## Selecting a crystal from crystals that contain magnesium by its band gap

Goal: one of 13 crystals that contain magnesium with a band gap of 0.53 eV, within 0.10 eV. Candidates are calculated singly with PBEsol in VASP.

Earlier calculations provide the mean nearest-neighbour distance for all candidates, as follows.

| candidate | structure | mean nearest-neighbour distance (Å) |
|---|---|---|
| MgZn2Se2S | I-4m2 | 2.41 |
| Mg4Sb2Se | P4/mmm | 2.82 |
| LaMg2TaN4 | I-4m2 | 2.18 |
| MgCdSnS3 | P3m1 | 2.69 |
| Mg6Te3Se2S | Pm | 2.59 |
| Cs2MgH2F2 | I4/mmm | 2.29 |
| Mg4ScAlO7 | P6_3/mmc | 1.95 |
| Mg3CdSeS3 | R3m | 2.48 |
| Mg4Cd4Se3S5 | R3m | 2.50 |
| Mg3ZnGe4Te12 | Pm | 2.77 |
| Mg3Cd5O8 | Pm | 2.07 |
| MgTiO3 | R3c | 1.89 |
| Mg3CdH2F6 | C2/m | 1.92 |

For crystals that contain magnesium, earlier results link a larger mean nearest-neighbour distance to a lower value of band gap in most cases. I pick candidates with this in mind. I start with LaMg2TaN4, which gives 0.33 eV. Below the target. A crystal with a smaller mean nearest-neighbour distance comes next, Mg3Cd5O8 with 2.07 Å, giving 0.55 eV. That matches the target of 0.53 eV within the tolerance, and I stop after two runs.